**Tuning the volume per atom of Si3Ge3N8 (Pm) by share of Si replaced by Sn**

At which share of Si replaced by Sn does the volume per atom of Si3Ge3N8 (Pm) come to 12.4 Å³? The tolerance is 0.2 Å³. Runs are done with PBEsol in the unnamed plane-wave code. The available settings are 0, 33.3, 66.7 and 100 %. No others can be run.

The search starts at 100 %, which gives 14.4 Å³.

Run one was at an extreme setting. The value was above the target. Only one direction is left to search. 33.3 % was tried next. Result: 12.3 Å³.

This is close enough. The search is complete after two runs.

By interpolation, the setting for exactly 12.4 Å³ is about 36.5 %.